The search concerns MnCrTe2 (Pnnm): which biaxial strain in the (001) plane gives a maximum atomic spin moment of 2.848 μB, within 0.010 μB? It is carried out with LDA in GPAW. Runs can be performed at the following settings only: -0.75, 0, +0.75 and +1.5 %.

At 0 %, the first result is 2.880 μB. This lies above the target. For a second point, the run at +1.5 % gives 2.988 μB. The last two runs, joined by a straight line, point to about −0.44 %. At −0.75 %, the nearest available, 2.825 μB is obtained. No setting meets the target. The results for the neighbouring settings −0.75 % and 0 % bracket 2.848 μB, yet both fall outside the tolerance. −0.75 % comes closest, at 2.825 μB. A straight line between the two results reaches the target near −0.44 %.